The question is which of 12 crystals of space group F222 that contain germanium reaches a shear modulus of 103 GPa, to within 1 GPa. Each candidate is calculated in turn using PET-OMat-S in UPET.

The mean nearest-neighbour distance of each candidate is known from earlier calculations and is listed in the table below.

| candidate | mean nearest-neighbour distance (Å) |
|---|---|
| TiNbGe4 | 2.65 |
| HfTiSi2Ge2 | 2.64 |
| ZrTiSi2Ge2 | 2.66 |
| TiVSi2Ge2 | 2.56 |
| HfSiGe | 2.68 |
| TiTaSi2Ge2 | 2.59 |
| VMoSi2Ge2 | 2.54 |
| LaFePdGe2 | 2.66 |
| NbMoSi2Ge2 | 2.59 |
| TiWSi2Ge2 | 2.57 |
| TiVGe4 | 2.61 |
| VSiGe | 2.52 |

The choice was guided by earlier results for crystals of space group F222 that contain germanium, among which those with a larger mean nearest-neighbour distance mostly have a lower shear modulus. The first calculation, for ZrTiSi2Ge2, gives 82 GPa. The value lies below the target. The next candidate, TiVGe4, has a smaller mean nearest-neighbour distance of 2.61 Å and gives 84 GPa. The result is below the target, so we choose a crystal with a smaller mean nearest-neighbour distance, namely TiVSi2Ge2 (2.56 Å). It gives 103 GPa. This crystal meets the target within the tolerance, which ended the search after three runs.